The target is a density of 9.09 g/cm³ for PdTe2 (CdI2 type), with a tolerance of 0.09 g/cm³, and the setting to be varied is the share of Pd replaced by Pt. The calculations are done with PET-OMAD-S in UPET. Runs can be carried out only at 0, 33.3, 66.7 and 100 %, so the answer has to be found among these settings.

The initial run is made at 66.7 % and gives 9.70 g/cm³.

With the value above the target and only one run available, it is not clear in which direction to proceed, so the setting is tried at 100 % as well. This gives 10.19 g/cm³.

By a linear estimate from the two most recent runs, the target lies at about 25 %. The calculation at the nearest available setting, 33.3 %, gives 9.07 g/cm³.

This result lies close enough to the target, so no further runs are needed.